For BaCa3O4 (C2/m), the aim is a density of 4.12 g/cm³, within 0.01 g/cm³. The question is what biaxial strain in the (010) plane gets there, and PET-OMat-S calculations in UPET 0.3.1 answer it. Runs are possible at -2.25, -1.5, -0.75 and 0 %, and at no other settings.

The first run, at −0.75 %, gives 4.16 g/cm³.

It is well established that stretching a crystal usually lowers its density. Given that the current value is too high, 0 % is the natural next choice, and it yields 4.12 g/cm³.

With that, the target of 4.12 g/cm³ is met within the tolerance after two runs.